How to find the pressure that gives AlNi2W (Heusler) a wanted volume per atom

At which pressure does the volume per atom of AlNi2W (Heusler) reach 12.68 Å³, within 0.04 Å³? We answer this with calculations using PBE in GPAW 26.7.0. Runs are available at 0, 4, 8, 12 and 16 GPa and at no other settings.

Starting at 0 GPa, the calculation returns 12.92 Å³. The result is too high, and pressure lowers the volume per atom. Following that, we choose 8 GPa for the next run and obtain 12.48 Å³.

The straight line through our last two points crosses the target near 4.4 GPa. Running at 4 GPa, the closest setting, gives 12.69 Å³. We are now close enough to the target of 12.68 Å³, and the search is complete after three runs.